# Search over pressure for a set product of resistivity and mean free path in MoP (WC type)

The question is at what pressure the product of resistivity and mean free path of MoP (WC type) reaches 10.88 ×10⁻¹⁶ Ω m², to within 0.03 ×10⁻¹⁶ Ω m². It is answered by calculations with PBEsol in the unnamed code. The set-up allows 0, 4, 8 and 16 GPa only, so any answer has to come from one of these.

The first run, at 0 GPa, gives 11.07 ×10⁻¹⁶ Ω m². Value too high on the first run, at the limit of the range. With only one side left to try, 4 GPa is the obvious next step. It returns 10.94 ×10⁻¹⁶ Ω m². Right direction, too short a step. Moving on to 8 GPa gives 10.81 ×10⁻¹⁶ Ω m². Closing this one unmatched. 4 GPa is the closest result (10.94 ×10⁻¹⁶ Ω m²), but like its neighbour it sits outside the tolerance. Since 10.88 ×10⁻¹⁶ Ω m² lies between the results for 4 GPa and 8 GPa, a straight-line estimate puts it at about 5.8 GPa.